Which of 16 crystals that contain cobalt has a maximum zone-centre phonon frequency without LO shift of 323 cm⁻¹, within 9 cm⁻¹? To find out, we calculate the maximum zone-centre phonon frequency without LO shift with MACE-MPA-0 in MACE, one candidate at a time. Before starting, it helps to look at the mean nearest-neighbour distance of the candidates, which earlier calculations have already provided.

| candidate | structure | mean nearest-neighbour distance (Å) |
|---|---|---|
| CoNiSi2Bi2 | R3m | 2.5563 |
| MnCo | CsCl type | 2.4896 |
| TiTa2Co8W | P3m1 | 2.4820 |
| Co3Ni2Si10 | R-3m | 2.3125 |
| KMg9Co2 | P6/mmm | 2.7597 |
| Al6CoNiRu | P3m1 | 2.4474 |
| Co2BrN | P3m1 | 1.9499 |
| MgZn4CoO6 | P3m1 | 1.9970 |
| CoPt | CsCl type | 2.6115 |
| Co3Ag3Sn2 | Pmm2 | 2.6520 |
| MnCoNiPt | Pmmm | 2.6259 |
| FeCo3 | Cu3Au type | 2.5193 |
| Co2Cu | P-6m2 | 2.4692 |
| Co3Pd3Si2Ge | P-6 | 2.3764 |
| CoCuAgIr | P3m1 | 2.5848 |
| TiCoSiGe | Pmn2_1 | 2.4219 |

Among crystals that contain cobalt, earlier results show that the maximum zone-centre phonon frequency without LO shift is mostly lower when the mean nearest-neighbour distance is larger. This guided which candidate we tried.

First we calculate MgZn4CoO6, which gives 525 cm⁻¹.

This is too high, so we next take a crystal with a larger mean nearest-neighbour distance: Co2Cu, whose mean nearest-neighbour distance is 2.4692 Å. It gives 249 cm⁻¹.

A straight line through the last two results puts the target at a mean nearest-neighbour distance of about 2.3426 Å. Of the candidates left, Co3Ni2Si10 comes nearest, with 2.3125 Å, and it gives 357 cm⁻¹.

A linear estimate from the last two results points to a mean nearest-neighbour distance of roughly 2.3618 Å. Among the crystals not yet calculated, Co3Pd3Si2Ge is nearest at 2.3764 Å, and we obtain 353 cm⁻¹.

That lies above the target, so we move to Al6CoNiRu, which has a larger mean nearest-neighbour distance of 2.4474 Å. The calculation gives 295 cm⁻¹.

If the result changes linearly with the mean nearest-neighbour distance through the last two points, the target lies at about 2.4131 Å. We therefore take TiCoSiGe, whose mean nearest-neighbour distance of 2.4219 Å is the closest left, and get 329 cm⁻¹.

So this is the crystal that was sought, and the search ends at this point.